For Al2O3 (R-3c), the strain along [0001] under uniaxial stress is varied until the minimum optical phonon frequency comes to 226.9 cm⁻¹, within 1.0 cm⁻¹. The calculations use rigid-ion Morse in LAMMPS 22 Jul 2025. The available settings are 0, +1.5, +3 and +4.5 %, and runs at any other setting are not possible.

At 0 %, the result is 257.1 cm⁻¹. Too high at the extreme setting, so the next run moves inward. At +1.5 % the result is 248.4 cm⁻¹. A straight line through the last two runs reaches the target at about +5.2 %. The nearest available setting is +4.5 %, which gives 227.2 cm⁻¹. That meets the target of 226.9 cm⁻¹. Search complete.